To pin down the biaxial strain in the (100) plane at which GaIn7Sb2As6 (Pm) had a mean nearest-neighbour distance of 2.626 Å, within 0.001 Å, a series of PBEsol runs was made in VASP 6.6.1. Only a fixed set of settings was available for the simulations: -0.8, 0, +0.8 and +1.6 %.

At 0 %, the starting point, the result was 2.619 Å.

The value so far was too low. Since stretching a crystal usually moves its atoms apart, the next run used +0.8 %, which gave 2.626 Å. This result fell within the tolerance, so no further runs were needed. In all, the search took two runs.